### Selecting one of the crystals that contain palladium by its density

Target: a density of 12.40 g/cm³, within 0.20 g/cm³, among 14 crystals that contain palladium. Method: PBE in VASP 6.6.1, one candidate per run. The following table lists the candidates with their mean atomic mass, which is known beforehand.

```
candidate            mean atomic mass (u)
CoPdRu2Si2 (P-6m2)                     71
Pd4SiSn3 (R3)                         101
CuAu2Pd3Sn6 (P-3m1)                   124
Ni7PdSi4Ge4 (Pm)                       58
PdPt2IrSi4 (Pm)                       100
LiZnPd2 (Heusler)                      71
TaPd5 (F-43m)                         119
TiPdSi2 (Pmc2_1)                       53
FeCoPd2 (Cmmm)                         82
Al4AuPd (R-3m)                         69
Cu3Pd7 (C2)                            94
Fe2Ni3Pd2Pt (Pmm2)                     87
MnFe3Pd2Pt2 (P4mm)                    103
MnFe3Pd4 (I4/mmm)                      81
```

In earlier results for crystals that contain palladium, those with a higher mean atomic mass mostly also had a higher density. This trend is used to decide which candidate to try next.

Candidate 1 is MnFe3Pd4, giving 9.55 g/cm³. Because the last result falls short of the target, TaPd5 is taken next for its higher mean atomic mass of 119 u. Its result is 12.36 g/cm³. This crystal is the one that was looked for, so the search ends here.